This section identifies which of 14 crystals of space group C2 reaches a Debye temperature of 308 K to within 10 K. Each candidate is calculated in turn with PBEsol in VASP 6.6.1.

For each candidate, the volume per atom from earlier calculations is given below.

```
candidate      volume per atom (Å³)
Zr2HfO6                        24.8
Zn2Si2As3P                     20.7
Cd2Si2Sb3As                    28.2
Al6Sb2As3P                     24.5
HfTiSe2S2                      27.4
BPS2O2                         14.9
SiGeSn2O8                      15.8
Li2Ga2TeO3                     17.1
Ga4Ag2As2SeS3                  22.1
Mg3Zn2CdS6                     21.7
Al2Au2SeS3                     20.8
BiSbTe2Se                      30.5
Al2BBiO6                       12.0
Ga3As2PO12                     13.6
```

For crystals of space group C2, earlier results indicate that the Debye temperature is mostly lower where the volume per atom is larger. This trend guides the search.

The first candidate is BPS2O2, with a calculated Debye temperature of 545 K.

Since the result exceeds the target, the next candidate has a larger volume per atom. This is HfTiSe2S2 (27.4 Å³), which gives 142 K.

Drawing a straight line through the last two points gives a volume per atom of about 22.3 Å³ for the target. Ga4Ag2As2SeS3, with 22.1 Å³, is the nearest of those left and gives 269 K.

The linear estimate from the last two results places the target near a volume per atom of 20.5 Å³. The closest remaining candidate is Zn2Si2As3P, at 20.7 Å³, which yields 391 K.

A straight line through the last two results puts the target at a volume per atom of about 21.7 Å³. Of the remaining candidates, Mg3Zn2CdS6 comes nearest (21.7 Å³), and it gives 311 K.

With a result matching 308 K, this crystal is the one sought, identified after five runs.